Looking for the share of Si replaced by Ge that puts the lattice parameter c of ZrHfCo4Si4 (Cmmm) at 5.277 Å to within 0.005 Å, using PBEsol calculations in Quantum ESPRESSO 7.5. The available settings are limited to 0, 25, 50, 75 and 100 %, and the answer must be sought among these.

We started at 0 % and got 5.223 Å. First run was at the edge of the available settings, and the value fell short. That leaves only settings on one side to try. Running 50 % next: 5.274 Å. This falls within the tolerance of the target, and the search ends after two runs.